**Finding the strain along [0001] under uniaxial stress at which In2AsP (R3m) reaches a target uniaxial stress**

Here the strain along [0001] under uniaxial stress is varied until the uniaxial stress of In2AsP (R3m) comes to -0.6 GPa, allowing 0.1 GPa either way. Each run is a PBE calculation in GPAW 26.7.0. Runs can be set up at -1, -0.5, +0.5 and +1 %, but not at any setting other than these.

I started at +0.5 %, which gives 0.5 GPa. Here it helps to recall that more stretching needs more tensile stress. The value is currently too high, so the next run uses -0.5 % and gives -0.4 GPa. The change was in the right direction, only too small. Continuing to -1 % gives -0.9 GPa. The neighbouring settings -1 % and -0.5 % give results on either side of -0.6 GPa, but both miss the tolerance, and there is nothing in between to try. The better of the two is -0.5 %, with -0.4 GPa. Linear interpolation between them suggests the target would be reached at about -0.70 %.

The full list of runs, in the order they were carried out, is below.

| strain (%) | uniaxial stress (GPa) |
|---|---|
| 0.5 | 0.5 |
| -0.5 | -0.4 |
| -1 | -0.9 |